Our task is to find, among 11 crystals of three elements, a crystal with a volume per atom of 15.0 Å³, within 0.7 Å³. Each candidate gets its own PET-OMat-S calculation in UPET 0.3.1.

We already know the mean atomic mass of every candidate, so we list it here:

| candidate | mean atomic mass (u) |
|---|---|
| CdAuSn8 (C222) | 125.91 |
| Ge2SeS (Pmm2) | 64.07 |
| Li3NbS4 (P-43m) | 30.25 |
| CoCuAu2 (C2/m) | 129.10 |
| In2AuSb3 (Cm) | 131.98 |
| Sc2AlN3 (Cmcm) | 26.49 |
| Ca3Nb2O8 (C2/m) | 33.39 |
| BeAl2C2 (P-3m1) | 17.40 |
| MgNiBi (half-Heusler) | 97.33 |
| Al2TlP3 (I-4m2) | 58.54 |
| CoRuSi2 (P4/mmm) | 54.04 |

Among crystals of three elements, a higher mean atomic mass mostly goes with a larger volume per atom, judging by earlier results. That guides our choice here. We try Ge2SeS first and find 22.5 Å³. Since we're above the target, we try Sc2AlN3, with its lower mean atomic mass of 26.49 u. It gives 10.6 Å³. Fitting a straight line to the last two results, we land at a mean atomic mass of roughly 40.39 u. Among those left, Ca3Nb2O8 is closest with 33.39 u, and it gives 15.3 Å³. That is the one we want, so we stop the search after three runs.